### Thickness of a film with (010) faces as a control on the surface energy of TiNbO4 (Cmmm)

The task was to find the thickness of a film with (010) faces that brought the surface energy of TiNbO4 (Cmmm) to 0.630 J/m², within 0.020 J/m². Calculations were done with r2SCAN in the unnamed plane-wave code. Runs were possible only at 3.4, 6.8, 10.2 and 13.6 Å.

We started at 10.2 Å, which gave 0.697 J/m².

Too high, with no direction known from one run: the next run was at 6.8 Å and gave 0.708 J/m².

The direction was wrong, so we turned to 13.6 Å on the opposite side. This gave 0.636 J/m².

This was within the tolerance, and the search ended after three runs.

All runs are collected in the following table in the order they were carried out.

```
thickness (Å),surface energy (J/m²)
10.2,0.697
6.8,0.708
13.6,0.636
```